We determine at what biaxial strain in the (0001) plane the density of In4TeSeS2 (P3m1) comes to 5.16 g/cm³ within a tolerance of 0.01 g/cm³. The calculations are carried out with PBE+D3(BJ) in VASP 6.6.1. Runs are available at 0, +1, +2 and +3 % and at no other setting.

The first run, at 0 %, gives 5.18 g/cm³. As the current result is too high and stretching a crystal usually lowers its density, the search continues on the side this indicates, with +2 %. That run gives 5.07 g/cm³.

Because the runs at 0 % and +2 % fall on either side of the target, the next calculation is placed at +1 %, between them, and yields 5.12 g/cm³. Since 0 % and +1 % are adjacent settings whose results bracket the target of 5.16 g/cm³, and neither result falls within the tolerance, the search closes without success. The best available choice is 0 %, at 5.18 g/cm³, and the straight line joining the two results meets the target at about +0.3 %.